The task is to find the pressure at which LaAgO2 (R-3m) has a density of 6.327 g/cm³, to within 0.030 g/cm³. Calculations with LDA, run in CP2K 2026.2, are used for this. The setting can take only the values 0, 2.5, 5 and 10 GPa, and each run uses one of these.

We begin at 5 GPa, which yields 6.449 g/cm³.

The value so far is too high. Since pressure raises the density, the next setting is 0 GPa, which gives 6.183 g/cm³.

A straight line through the last two runs reaches the target at about 2.7 GPa. The nearest available setting is 2.5 GPa, which gives 6.320 g/cm³.

The target is reached within the tolerance after three runs, and the search ends here.

The table that follows summarizes every run above, ordered as performed.

| pressure (GPa) | density (g/cm³) |
|---|---|
| 5 | 6.449 |
| 0 | 6.183 |
| 2.5 | 6.320 |